ScBO3 (R-3c): finding the right share of O replaced by S for a target lattice parameter a

Looking for the share of O replaced by S that puts the lattice parameter a of ScBO3 (R-3c) at 5.13 Å to within 0.02 Å, using PBE calculations in CP2K. The available settings are limited to 0, 33.3, 66.7, 83.3 and 100 %, and the answer must be sought among these.

We started at 83.3 % and got 5.74 Å. Above target. A second run at 33.3 % should show the direction. It gives 5.14 Å. This falls within the tolerance of the target, and the search ends after two runs.